The aim was to find which of 11 crystals that contain bromine has a linear thermal expansion coefficient at 300 K of 26 ×10⁻⁶/K to within 1 ×10⁻⁶/K. Candidates were calculated one after another with UPET at the PET-OMAD-S level. The following table lists the candidates together with their bulk modulus, taken from earlier calculations.

| candidate | structure | bulk modulus (GPa) |
|---|---|---|
| Cu4IBr3 | P-43m | 52.19 |
| RbKBr2 | P4/mmm | 14.35 |
| NaBr | rock salt | 20.72 |
| BaSr3Br2N2 | Pm | 44.14 |
| CsBr | CsCl type | 15.41 |
| K4Br3Cl | Pm-3m | 15.82 |
| InBr | Cmcm | 21.27 |
| Rb4BrCl3 | Pm-3m | 15.36 |
| SrBrF | P4/nmm | 42.85 |
| RbBr | rock salt | 12.44 |
| Ba2CuBrO2 | R-3m | 43.32 |

Earlier results for crystals that contain bromine show that those with a higher bulk modulus mostly have a smaller linear thermal expansion coefficient at 300 K. This trend was used to guide the choice of candidates.

Initially, CsBr was calculated, and its linear thermal expansion coefficient at 300 K was found to be 52 ×10⁻⁶/K. This result is too high, so a crystal with a higher bulk modulus was chosen next: Ba2CuBrO2, whose bulk modulus is 43.32 GPa. It gave 13 ×10⁻⁶/K. This result is too low, so a crystal with a lower bulk modulus was chosen next: InBr, whose bulk modulus is 21.27 GPa. It gave 45 ×10⁻⁶/K. The result lay above the target. Accordingly, a candidate with a higher bulk modulus was selected, namely SrBrF (42.85 GPa), which gave 24 ×10⁻⁶/K. The search was ended without a match after four runs. From the results obtained and the rule used to guide the search, the wanted crystal would be expected to have a bulk modulus between 21.27 GPa and 42.85 GPa, but none of the untried candidates falls within this interval. The closest value was found for SrBrF, at 24 ×10⁻⁶/K.